This entry records a search for the biaxial strain in its plane at which NiO2 (single layer) has a minimum optical phonon frequency of 461 cm⁻¹, to within 2 cm⁻¹. All runs use PW91 in GPAW. Only the settings -1.5, 0, +1.5 and +3 % were available for the calculations.

At 0 %, the result was 481 cm⁻¹. As the value is too high and the direction is not yet known, a second point was calculated at +1.5 %. The result was 471 cm⁻¹.

A straight line through the last two runs reaches the target at about +3.0 %. The nearest available setting, +3 %, gave 460 cm⁻¹. This result falls within the accepted tolerance around the target of 461 cm⁻¹. No further setting was tested.